The task is to find, among 12 crystals of space group P6_3mc, a crystal with a volume per atom of 24.11 Å³, within 0.70 Å³. We calculate the volume per atom for one candidate after another, with r2SCAN+rVV10 in the unnamed plane-wave code. We already know the mean atomic mass of each crystal, and the table gives these values.

| candidate | mean atomic mass (u) |
|---|---|
| GaInS2 | 62.2 |
| SiGeO4 | 27.5 |
| GaSe | 74.3 |
| GaS | 50.9 |
| PbI2 | 153.7 |
| ZnPbTe2 | 131.9 |
| SnSiO4 | 35.1 |
| GaTe | 98.7 |
| TaNiGe | 104.1 |
| HfSiO4 | 45.1 |
| Ga2TeSe | 86.5 |
| NbNiGe | 74.7 |

The choice is guided by what earlier results show for crystals of space group P6_3mc. Within this group, a higher mean atomic mass mostly comes with a larger volume per atom.

1. The calculation for GaTe comes first and gives 30.40 Å³.
2. This is too high, so we turn to a crystal with a lower mean atomic mass: GaSe, whose mean atomic mass is 74.3 u. It gives 24.56 Å³.

With this, the target of 24.11 Å³ is met, and the search among the crystals ends.